The question here is at which biaxial strain in the (001) plane the strain normal to the plane of Ba2SnO4 (I4/mmm) reaches −0.5 %, within 0.1 %. It is answered with rev-vdW-DF2 calculations in VASP. For this question the available runs cover -1.6, -0.8, +0.8 and +1.6 % only.

The search begins at −0.8 %, where the result is 0.5 %. Given that a crystal that is stretched in a plane usually gets thinner across it, a result that is too high calls for a move toward +1.6 %. The run there gives −1.1 %. Taking a straight line through the previous two runs, the target falls at about +0.70 %, and the closest setting that can be used, +0.8 %, produces −0.5 %. The result lies within the allowed deviation from the target, so the search ends after three runs.